Here we want to know what biaxial strain in the (10-10) plane brings the minimum direct gap of Li3N (P6/mmm) to 2.19 eV, within a tolerance of 0.02 eV. Each step is a calculation with G0W0@PBE using VASP. The structures used here were relaxed beforehand with a different method, PBEsol. You cannot pick any value you like here. Runs are possible at -3, -1.5, 0, +1.5 and +3 %, and at no other settings.

Our first try is at +3 %, and it gives 1.76 eV. Because we started at an extreme setting and the result was too low, there is only one direction left to go. Next comes 0 %, which gives 2.05 eV. Next, we draw a straight line through the last two points. It meets the target near −1.4 %, so we run at −1.5 %, the closest setting, and get 2.12 eV. From the last two runs, a linear estimate puts the target at roughly −3.0 %. We take −3 %, the nearest available setting, and obtain 2.23 eV. At the end we have to accept that no setting fits. The target, 2.19 eV, falls between the results for the neighbouring settings −3 % and −1.5 %, and neither is within the tolerance. Closest is −3 %, at 2.23 eV. If we join the two results with a straight line, it crosses the target at about −2.5 %.